Using UPET with PET-OMAD-S, candidates among 11 crystals of space group P3m1 are calculated one by one until one has a volume per atom of 33.390 Å³, within 0.900 Å³.

Known mean atomic masses of the candidates:

```json
[
  {"candidate": "CdSnTeSe", "mean atomic mass (u)": 109.4},
  {"candidate": "GeSn4C", "mean atomic mass (u)": 93.2},
  {"candidate": "MgSiAs2", "mean atomic mass (u)": 50.6},
  {"candidate": "Cd8TeSe3S4", "mean atomic mass (u)": 87.0},
  {"candidate": "AlGa5Sb6", "mean atomic mass (u)": 92.2},
  {"candidate": "GeSnPb2", "mean atomic mass (u)": 151.4},
  {"candidate": "ZrHfTiN3", "mean atomic mass (u)": 59.9},
  {"candidate": "Mg2Zn2Cd2Se5S", "mean atomic mass (u)": 69.3},
  {"candidate": "B4PN3", "mean atomic mass (u)": 14.5},
  {"candidate": "ScGaSb2", "mean atomic mass (u)": 89.5},
  {"candidate": "Al2GaBiAs2", "mean atomic mass (u)": 80.4}
]
```

Earlier results for crystals of space group P3m1 show that those with a higher mean atomic mass mostly have a larger volume per atom. This guides the choice.

Beginning with GeSn4C gives 25.680 Å³. The result lies below the target. The next candidate therefore has a higher mean atomic mass: CdSnTeSe, at 109.4 u, which gives 32.924 Å³. Close enough to 33.390 Å³, so this crystal is the answer. Stopped after two runs.